### Which share of N replaced by F puts the lattice parameter c of NbN (NiAs type) where I want it

Target for NbN (NiAs type): a lattice parameter c of 5.581 Å, within 0.020 Å. I change the share of N replaced by F and calculate each setting with PBEsol in the unnamed plane-wave code. I can only run the calculations at 0, 5.56, 12.5 and 25 %.

Starting at 0 %, I get 5.506 Å. My starting point was already at the end of the range, and the result there was too low. That leaves only one direction to go, so the next run was 5.56 %, which gave 5.535 Å. The last two runs, joined by a straight line, point to about 14.4 %. The closest I can take is 12.5 %, which gives 5.587 Å. Good enough: the result is within tolerance, and I made three runs in total.